This search looked for the pressure at which NaPTeSe (P3m1) had a lattice parameter c of 6.73 Å, within 0.02 Å. All runs used PBE+D3 in SIESTA. Runs were limited to 0, 1.5, 3 and 4.5 GPa, and the answer was sought among these settings only.

The first run, at 0 GPa, gave 7.09 Å.

The result was too high, and it is known that pressure usually shortens the lattice parameters. The search therefore moved to 1.5 GPa, which gave 6.94 Å.

The last two runs, joined by a straight line, pointed to about 3.6 GPa. The next run was therefore made at 3 GPa, the nearest available setting, and gave 6.82 Å.

From the last two runs, a linear estimate placed the target near 4.1 GPa. We used the closest available setting, 4.5 GPa, and obtained 6.72 Å.

With this result inside the tolerance, the search was complete after four runs.

The following table records every run, in the sequence in which it was done.

| pressure (GPa) | c (Å) |
|---|---|
| 0 | 7.09 |
| 1.5 | 6.94 |
| 3 | 6.82 |
| 4.5 | 6.72 |